The question was which of 11 crystals that contain oxygen had a volume per atom of 13.5 Å³, within 0.2 Å³. We calculated the volume per atom one candidate at a time, with LDA in VASP 6.6.1.

The mean atomic mass of every candidate was already known and was listed as follows.

```
candidate         structure  mean atomic mass (u)
SiO2                 I4_122                  20.0
MgO               NiAs type                  20.2
LiTeO3     cubic perovskite                  36.5
PbO               CsCl type                 111.6
WO3                  P4/nmm                  58.0
CuO                  P4/mmm                  39.8
MgO                 WC type                  20.2
SiO2                 rutile                  20.0
TiCO3                  R-3c                  21.6
Na2MoO4              spinel                  29.4
RbTeO3     cubic perovskite                  52.2
```

For crystals that contain oxygen, earlier results suggested that when the mean atomic mass was higher, the volume per atom was mostly larger too. That steered the choice. First up was MgO (NiAs type). Its volume per atom was 9.0 Å³. To bring the value up, the next pick had a higher mean atomic mass. It was WO3, whose mean atomic mass was 58.0 u, and the result was 13.7 Å³. That matched 13.5 Å³, which made this the crystal we had been after.